## Mean nearest-neighbour distance of AlGa3AsP3 (R3m) as a function of biaxial strain in the (11-20) plane

At which biaxial strain in the (11-20) plane does the mean nearest-neighbour distance of AlGa3AsP3 (R3m) come to 2.3027 Å, within 0.0030 Å? Calculations with PBEsol in VASP are used to answer this. The available settings are limited to -4.5, -3, -1.5 and 0 %.

The search begins at 0 %, which gives 2.3669 Å. The next run uses -3 % and gives 2.3224 Å. It was chosen because the value so far is too high and stretching a crystal usually moves its atoms apart. Fitting a straight line to the last two results puts the target near -4.3 %. The run is made at -4.5 %, the nearest available setting, giving 2.3034 Å. This is within the tolerance, and the search ends here.